I search 8 crystals with the cubic perovskite structure that contain fluorine for a minimum direct gap of 7.0 eV, allowing 0.2 eV. One candidate at a time, I compute the minimum direct gap with G0W0@PBE in ABINIT. All structures were first relaxed with PBE, and I used them as they were. The table lists the mean atomic mass, which I already have for all candidates.

| candidate | mean atomic mass (u) |
|---|---|
| CsHgF3 | 78.1 |
| KZnF3 | 32.3 |
| RbZnF3 | 41.6 |
| KCaF3 | 27.2 |
| CsPbF3 | 79.4 |
| CsCdF3 | 60.5 |
| KCdF3 | 41.7 |
| KMgF3 | 24.1 |

Earlier results for crystals with the cubic perovskite structure that contain fluorine show that those with a higher mean atomic mass mostly have a smaller minimum direct gap. I use this to choose the next candidate.

First I calculate KCaF3: 9.9 eV.

The value is too high, so the next candidate is KCdF3, with a higher mean atomic mass of 41.7 u. It yields 7.7 eV.

Too high. I move to a higher mean atomic mass and choose CsCdF3 (60.5 u), which gives 7.1 eV.

That matches the target of 7.0 eV within the tolerance, so I stop here.